# Finding a target bulk modulus among crystals of the Cu3Au type

The question here is which of 12 crystals of the Cu3Au type reaches a bulk modulus of 169.5 GPa, within 10.0 GPa. Candidates are calculated one after the other with MACE-MPA-0, using MACE. The table below lists the mean nearest-neighbour distance of each candidate, taken from earlier calculations.

| candidate | mean nearest-neighbour distance (Å) |
|---|---|
| Ru3W | 2.74 |
| Ti3Ag | 2.89 |
| Pd3Pt | 2.79 |
| MnPt3 | 2.78 |
| SrCa3 | 4.01 |
| TaAg3 | 2.95 |
| Pd3Ir | 2.77 |
| La3In | 3.59 |
| Co3Au | 2.62 |
| Rh3Mo | 2.73 |
| TiNi3 | 2.55 |
| NiMo3 | 2.73 |

Among crystals of the Cu3Au type, earlier results suggest that the bulk modulus mostly falls as the mean nearest-neighbour distance rises. The search uses this to choose the next candidate.

The first candidate is Pd3Ir, and its bulk modulus comes out as 202.8 GPa. To bring the result down, the search picks a crystal with a larger mean nearest-neighbour distance: TaAg3 (2.95 Å). It gives 116.0 GPa. A linear estimate from the last two results places the target near a mean nearest-neighbour distance of 2.84 Å. The closest remaining candidate is Pd3Pt, at 2.79 Å. It gives 174.9 GPa. This crystal fits the search, and no further candidates are needed.